Among 11 crystals that contain boron, we seek one with an estimated Vickers hardness of 58.8 GPa within 2.0 GPa. The estimated Vickers hardness is calculated for one candidate at a time with PBE in Quantum ESPRESSO. The volume per atom of each candidate, known from earlier calculations, is listed below.

| candidate | structure | volume per atom (Å³) |
|---|---|---|
| AlB2PN2 | P3m1 | 9.6 |
| Al2B3PN4 | Imm2 | 8.9 |
| B3SbAsP | P3m1 | 14.6 |
| BN | wurtzite | 6.0 |
| Ga3BP4 | P-43m | 18.3 |
| B4P3N | P-43m | 10.2 |
| B4PN3 | Cm | 7.3 |
| In3BP4 | P-43m | 22.0 |
| BSb | zinc blende | 18.3 |
| BN | zinc blende | 6.0 |
| BP | zinc blende | 11.8 |

For crystals that contain boron, prior data suggest that the volume per atom and the estimated Vickers hardness move in opposite directions: a larger volume per atom mostly coincides with a lower estimated Vickers hardness. This relation is used to guide the search. For the first candidate, Al2B3PN4, the calculation yields 25.9 GPa. With the result too low, BN (wurtzite) is selected for its smaller volume per atom (6.0 Å³). Its calculated value is 57.8 GPa. This identifies the crystal sought, and no further candidates need to be examined.